Which of the crystals of space group P4/mmm has the target volume per atom?

Among 14 crystals of space group P4/mmm, we want one whose volume per atom comes to 32.93 Å³, within 0.90 Å³. Calculations run one candidate at a time with PBEsol in Quantum ESPRESSO. We already have the mean atomic mass for all candidates, as listed below.

```
candidate	mean atomic mass (u)
HfAlPd2	104.58
HfNbCr2Mo4	94.90
MnFeNi6	57.87
CsNaCl2	56.70
Rb2BaZnF6	48.76
CsCuICl	89.70
CoRuSi4	45.39
Sr2ZrRuO6	46.35
LiLaTi2O6	33.76
LiCdH2	30.34
PtW2Si5	87.90
V2MnCo	53.94
SrCaMn2O6	33.36
K2PdBr4	72.03
```

Past results for crystals of space group P4/mmm point the way: a higher mean atomic mass has mostly come with a larger volume per atom, and the choice follows from that.

We start with CsCuICl, which gives a volume per atom of 38.05 Å³. The value lies above the target, and K2PdBr4, whose mean atomic mass of 72.03 u is lower, is tried next. The result is 33.04 Å³. With that, the crystal we were after is found, after two runs.